Searching crystals that contain titanium for a target elastic constant C11

Which of these 11 crystals that contain titanium has an elastic constant C11 of 231 GPa, to within 10 GPa? We find out by calculating candidates one after another with PET-OMat-S in UPET. Earlier calculations give the following mean nearest-neighbour distance for each candidate.

```
candidate           mean nearest-neighbour distance (Å)
TiNbCo4 (F-43m)                                  2.4913
TiNb2MoN4 (P3m1)                                 2.1908
TiTaAl2 (P4/mmm)                                 2.8341
TiCo3 (Cu3Au type)                               2.5269
TiCu (CsCl type)                                 2.6638
Ti5VC4 (P-3m1)                                   2.0847
ZrTiAg (P4/nmm)                                  2.8722
TiTaSi (P3_212)                                  2.7367
TiAlCu (P3m1)                                    2.6845
TiOs (CsCl type)                                 2.6811
Ti4AlGeC2 (P-6m2)                                2.2933
```

The choice is guided by earlier results for crystals that contain titanium, where a larger mean nearest-neighbour distance usually came with a lower elastic constant C11.

1. The first candidate is TiAlCu, and its elastic constant C11 comes out at 143 GPa.
2. We fell short, so the next pick has a smaller mean nearest-neighbour distance. That is TiNbCo4, with 2.4913 Å, giving 311 GPa.
3. Linear estimate from the last two results: a mean nearest-neighbour distance of about 2.5833 Å. Among the candidates left, TiCo3 is closest (2.5269 Å) and gives 226 GPa.

This crystal fits the requirement, which wraps up the search after three runs.